Which of 11 crystals that contain bismuth has a Young's modulus of 59 GPa within 4 GPa? Candidates are calculated one after the other with PBE in SIESTA 5.4.2. Values of formation energy for each candidate, from earlier calculations, are listed below.

```
candidate    structure  formation energy (eV/atom)
Sr2MgBiO6        Fm-3m                       −1.96
GaBi3Br3         Pm-3m                       −0.29
Sc2BiBrO4       P4/mmm                       −2.47
PdPtBiSb          P3m1                       −0.29
AuBi2         fluorite                        0.00
Sr6BiSbN2        Fm-3m                       −1.10
InBi       zinc blende                       −0.01
LiBiO3             R-3                       −1.09
TaCd2BiO6          R-3                       −1.84
CuBiO3            R-3c                       −0.64
AlIn2Bi3          P3m1                        0.03
```

Earlier results for crystals that contain bismuth show that those with a higher formation energy mostly have a lower Young's modulus. This guides the choice of candidates. The search starts with InBi, which gives 36 GPa. The result falls short of the target. The next candidate has a lower formation energy: GaBi3Br3 (−0.29 eV/atom), which gives 24 GPa. The result for GaBi3Br3 moved away from the target, contrary to the rule of thumb, so the formation energy is not the only factor. The search continues. Since the value is below the target, LiBiO3 is chosen next for its lower formation energy of −1.09 eV/atom. It yields 58 GPa. This is the required crystal. The search is complete after three runs.